A target lattice parameter b among crystals of space group P1 that contain selenium

The task is to find, among 15 crystals of space group P1 that contain selenium, one with a lattice parameter b of 6.98 Å, give or take 0.09 Å. Each candidate is calculated in turn with LDA in CP2K. For every candidate, the mean atomic mass is already known:

```
candidate     mean atomic mass (u)
Ge4Sn2TeSe5                  87.53
Ge2SnTe2Se                   99.69
TeSe5                        87.08
Mg3Zn5Te2Se6                 70.55
SnSeS                        76.58
InAgTeSe                    107.32
GaAg2BSe3S                   70.66
AlGa3TeSeS2                  63.36
Mo3Se2S4                     63.78
GeSeS                        61.22
GaAg2BSeS3                   58.93
Ga2In6Te6SeS                106.56
Te5Se                       119.50
Si2Se3S                      54.19
Al3GaTeSeS2                  52.67
```

In earlier results for crystals of space group P1 that contain selenium, those with a higher mean atomic mass mostly had a larger lattice parameter b. This rule shapes which candidate comes next.

Starting with SnSeS, we get 6.44 Å. The result falls short. We turn to a crystal with a higher mean atomic mass: Ge4Sn2TeSe5, at 87.53 u. Its result is 7.03 Å. This crystal matches 6.98 Å closely enough. The search is over.